The aim of this search is to find the biaxial strain in the (0001) plane at which the strain normal to the plane of Al5Sb4As (R3m) reaches 0.704 %, within 0.100 %. Each run is a PET-OMat-S calculation in UPET. No run can be made at settings other than -2, -1, +1 and +2 %.

The starting point is -1 %, and the result there is 0.501 %. The current result is too low. Since a crystal that is stretched in a plane usually gets thinner across it, the next setting is chosen on the side that corrects this, which is -2 %. It gives 1.025 %. No available setting meets the tolerance. The neighbouring settings -2 % and -1 % give results on either side of 0.704 %, and of the two, -1 % comes closest with 0.501 %. Interpolating linearly between them places the target near -1.4 %.